The aim of this search is to find the biaxial strain in the (0001) plane at which the density of BaAlSiH (P3m1) reaches 3.886 g/cm³, within 0.008 g/cm³. Each run is a PET-MAD-S 1.6 calculation in UPET. The set of settings for which runs can be carried out is fixed to -2.4, -1.6, -0.8 and 0 %.

Starting at -2.4 %, the calculation returns 3.906 g/cm³.

Because stretching a crystal usually lowers its density, and the value so far is too high, the workflow moves to -0.8 %. This run gives 3.831 g/cm³.

A straight line through the last two runs reaches the target at about -1.97 %. The nearest available setting is -1.6 %, which gives 3.868 g/cm³.

The target of 3.886 g/cm³ lies between the results for -2.4 % and -1.6 %, which are neighbouring settings, but neither result is within the tolerance. The closest is -1.6 %, with 3.868 g/cm³. A straight line between the two results reaches the target at about -1.98 %.